We want the pressure at which CoNiSiGe (Pmmm) has a change in volume per atom of -4.263 %, to within 0.200 %. The runs use MACE-MPA-0 in MACE. The available settings are 3, 6, 9 and 12 GPa. There are no runs at any other setting.

Starting point: 12 GPa, which gives -5.489 %.

Too low at an extreme setting means the search can only move one way. The next run uses 9 GPa and returns -4.321 %. This lies within the tolerance of the target, and the search is done.